### Finding the strain along [100] under uniaxial stress that gives Nb2VN3 (Cm) a target volume per atom

We want to find the strain along [100] under uniaxial stress at which Nb2VN3 (Cm) has a volume per atom of 9.839 Å³, to within 0.009 Å³, using PBEsol in Quantum ESPRESSO 7.5. The settings open to us are -1.2, 0, +1.2 and +2.4 %, and no runs are possible in between.

The search begins at 0 %, where the value is 9.773 Å³.

Our current value is too low. Physics points the way here: stretching a crystal usually gives it more volume. Following that, we moved to +1.2 % and obtained 9.836 Å³.

The result is within the tolerance, which completes the search after two runs.